Share of Se replaced by Te as a control on the volume per atom of Zn5Se2S3 (C2)

We ask at which share of Se replaced by Te the volume per atom of Zn5Se2S3 (C2) reaches 21.41 Å³, within 0.10 Å³, and answer this with calculations using PBEsol in the unnamed code. Runs are available at 0, 25, 50, 75 and 100 % and at no other settings.

The search starts at 25 %, where the result is 20.88 Å³. We need a second point to find the direction, as the result is too low. At 50 %, the calculation yields 21.36 Å³. The value now falls within the tolerance, which ends the search after two runs.